**The effective hole mass of crystals of three elements: locating a crystal with a wanted value**

Among 12 crystals of three elements, the one with an effective hole mass of 0.462 mₑ is to be found, to within 0.080 mₑ. The candidates are calculated one at a time in SIESTA 5.4.2 with WC. For the relaxation of the crystal structures, which was done before these calculations, r2SCAN had been used. The table below gives the band gap for each candidate, as obtained in earlier calculations.

```
candidate     structure  band gap (eV)
Ga3InN4              Cm          1.037
Sc5BN6              R32          1.598
HfPbO3             Amm2          2.565
Zn5Te4Se            R3m          0.818
PbTiO3             Amm2          1.945
HfWO5                Pm          1.466
YGa3N4               Cm          1.316
K3TaO8            I-42m          3.148
Al2BN3             P3m1          4.354
NbRhPb     half-Heusler          0.748
TlAg3Se2           C2/m          0.368
B3SbAs2            Imm2          0.901
```

The choice of candidates can be guided by earlier results for crystals of three elements. In those, the effective hole mass was mostly larger when the band gap was larger. The first candidate is K3TaO8, for which an effective hole mass of 3.760 mₑ is obtained. A smaller band gap should bring the value down, so TlAg3Se2 is chosen, with 0.368 eV. Its result is 0.239 mₑ. A linear estimate from the last two results gives a band gap of about 0.544 eV for the target. Among those left, NbRhPb is nearest with 0.748 eV. It gives 0.417 mₑ. The crystal that was sought has thus been found.